The aim was to find the biaxial strain in the (001) plane at which the mean nearest-neighbour distance of MgZn5O6 (Cm) reached 1.978 Å, within 0.001 Å. Calculations with MACE-MPA-0+D3(BJ) in MACE were used to answer this. Runs were possible only at the following settings: -2.25, -1.5, -0.75 and 0 %.

The search began at 0 %, which gave 1.982 Å.

The current value was too high, and stretching a crystal usually moves its atoms apart. Accordingly, −0.75 % was chosen as the next setting. Its run gave 1.978 Å.

This value was accepted as within the tolerance, which ended the search.